To find which of 11 crystals that contain zinc has a band gap of 1.35 eV, within 0.10 eV, we run GLLB-SC calculations in GPAW 26.7.0 on one candidate at a time. Before these calculations, the structures had been relaxed with a different method, PBE.

Here are the candidates with their known mean atomic mass:

| candidate | mean atomic mass (u) |
|---|---|
| Sr2ZnS3 (Pnma) | 56.13 |
| Zn2SeS (Pmc2_1) | 60.45 |
| Zn2CdO3 (Cm) | 48.53 |
| Ta2ZnO6 (P4_2/mnm) | 58.14 |
| Zn3CdTeSe3 (Pmm2) | 84.13 |
| Zn3CdSe2S2 (P3m1) | 66.33 |
| ZnPtSe2 (C2/m) | 104.60 |
| Zn7HgSe4S4 (Pm) | 68.90 |
| TiZnTl2S4 (C2/m) | 81.28 |
| Zn2SeS (Cm) | 60.45 |
| CdZnS2 (Pmn2_1) | 60.48 |

For crystals that contain zinc, earlier results suggest that the band gap is mostly smaller when the mean atomic mass is higher. We let this guide the search.

We start with Sr2ZnS3. Its band gap comes out as 4.24 eV.

The result is above the target, so we move to a higher mean atomic mass. The crystal Zn3CdTeSe3, at 84.13 u, gives 1.41 eV.

That is close enough to the target of 1.35 eV, so this crystal is the answer.